Finding a crystal with the required minimum direct gap among films that contain silicon

The minimum direct gap is to be 1.218 eV, within 0.100 eV, for one of 14 films that contain silicon. Candidates are calculated singly with PBEsol, using Quantum ESPRESSO. The following table lists the mean nearest-neighbour distance for each candidate, taken from earlier calculations.

```
candidate        crystal structure                             film  mean nearest-neighbour distance (Å)
SiO2(100)                   rutile                           12.6 Å                                1.745
SiGeN2O(001)                  P2_1                           14.4 Å                                1.700
SnSiO4(110)                 C222_1                           10.2 Å                                1.695
Y2Si2O7(010)                P2_1/c                            5.4 Å                                1.732
Si3F(111)                        –  9 Å, H-capped, F at the surface                                1.982
Si15P2N18(0001)                  –            7 Å, P at the surface                                1.713
TiSiC2(11-20)               P6_3mc                            6.3 Å                                1.864
Al2SiGeO7(010)                  Cm                            7.8 Å                                1.722
MgSiN2(100)                 Pna2_1                           13.2 Å                                1.791
Si3GeO8(001)                  Immm                            9.1 Å                                1.754
NbSiC2(10-10)               P6_3mc                            5.5 Å                                1.911
ZnSiO3(001)                   C2/m                           22.1 Å                                1.767
ZrSiO4(100)                  I-4m2                            7.4 Å                                1.798
MgSiO3(001)                   C2/c                            7.4 Å                                1.695
```

For films that contain silicon, earlier results show the minimum direct gap is mostly smaller where the mean nearest-neighbour distance is larger. That points the way. First, SiGeN2O(001): 3.019 eV. The result is too high, so a crystal with a larger mean nearest-neighbour distance comes next: ZrSiO4(100), with a mean nearest-neighbour distance of 1.798 Å. It gives 3.519 eV. For ZrSiO4(100) the value moved the wrong way, so the mean nearest-neighbour distance is clearly not the only factor. The search carries on. Since the value exceeds the target, we choose a larger mean nearest-neighbour distance: Si3F(111) (1.982 Å), which gives 1.262 eV. This crystal therefore meets the requirement, which ends the search.